The aim here is to find the biaxial strain in the (0001) plane at which InAlN2 (R3m) attains a density of 5.40 g/cm³, to within 0.01 g/cm³. The answer comes from calculations with PET-OMAD-S, run in UPET. Calculations are available only at the following settings: -1.6, -0.8, 0, +0.8 and +1.6 %.

A first calculation at 0 % yields 5.46 g/cm³. It is well established that stretching a crystal usually lowers its density. As the current result was too high, the setting +1.6 % was the sensible next choice, and it returned 5.34 g/cm³.

On a linear estimate from the last two runs, the target lies near +0.80 %. The nearest setting on offer is +0.8 %, with a result of 5.40 g/cm³. The result falls within the tolerance, which concludes the search.